Find the biaxial strain in the (001) plane for which the volume per atom of GaInTeSe (Ima2) equals 29.2 Å³, within 0.1 Å³. The calculations use r2SCAN and run in VASP 6.6.1. The runs can be done at -3.6, -2.4, -1.2 and 0 %. No other settings are possible.

The first setting is -1.2 %. The value there is 28.8 Å³. We have a value that is too low. It is known that stretching a crystal usually gives it more volume. This points to 0 % as the next setting. That run gives 29.1 Å³. The result lies within the tolerance. We are done after two runs.